Matching a required elastic constant C33 within crystals of two elements

There are 9 crystals of two elements to choose from, and the goal is an elastic constant C33 of 352.70 GPa within 10.00 GPa. Candidates are calculated in turn with PBE in CP2K 2026.2.

For each candidate, the volume per atom from earlier calculations is as follows.

```
candidate        volume per atom (Å³)
Ge3C (P3m1)                      17.8
BaSi2 (P6/mmm)                   25.4
AlAs (wurtzite)                  23.6
AlSb (wurtzite)                  30.4
TiAl3 (I4/mmm)                   15.9
SiGe3 (P-4m2)                    23.0
PtS (P4_2/mmc)                   19.2
MoP (WC type)                    14.5
AlP (wurtzite)                   20.9
```

For crystals of two elements, earlier results link a larger volume per atom to a lower elastic constant C33 in most cases. This is used to pick the next candidate.

1. For MoP, the first candidate, the result is 490.91 GPa.
2. Too high. The next candidate is AlP, whose volume per atom is larger at 20.9 Å³, and it gives 170.97 GPa.
3. Linearly, the last two results point to a volume per atom near 17.3 Å³. The next candidate is Ge3C, whose volume per atom of 17.8 Å³ is nearest, and it gives 213.55 GPa.
4. The last result lies below the target. Going to a smaller volume per atom, the choice is TiAl3 with 15.9 Å³, giving 215.49 GPa.

No hit this time. The computed values point to a volume per atom between 14.5 Å³ and 15.9 Å³ for the crystal we are after, and no remaining candidate sits in that range. TiAl3 came closest with 215.49 GPa.